Searching among crystals of three elements for a given volume per atom

In this exercise we look among 14 crystals of three elements for one with a volume per atom of 12.8 Å³, within 0.5 Å³. The volume per atom is calculated for one candidate at a time with LDA in SIESTA 5.4.2. For each candidate we already know the mean atomic mass, as listed below.

| candidate | structure | mean atomic mass (u) |
|---|---|---|
| Hf2CN | C2/m | 95.75 |
| NbTeS | R3m | 84.19 |
| InAgAu | R3m | 139.89 |
| W2MoO9 | P-3m1 | 50.64 |
| HfTi3N4 | Pm-3m | 47.26 |
| AlGaO3 | R3c | 28.94 |
| B5Sb3N8 | Pmm2 | 33.21 |
| SrGeO3 | cubic perovskite | 41.65 |
| CoSnSb2 | R3m | 105.29 |
| MgCo3O4 | P4/mmm | 33.14 |
| Al5CuRu4 | P-6m2 | 60.27 |
| TiFe2Sn | Heusler | 69.57 |
| HfIrSb | half-Heusler | 164.16 |
| Hf3AlN | Cmcm | 115.29 |

We can guide the search with a trend seen in earlier results for crystals of three elements: where the mean atomic mass is higher, the volume per atom is mostly larger as well. As a first candidate we take HfTi3N4, which gives 9.8 Å³. That falls short of the target, so we move to TiFe2Sn, which has a higher mean atomic mass of 69.57 u. The calculation gives 13.0 Å³. With this result the search is over, because this crystal is the one being sought.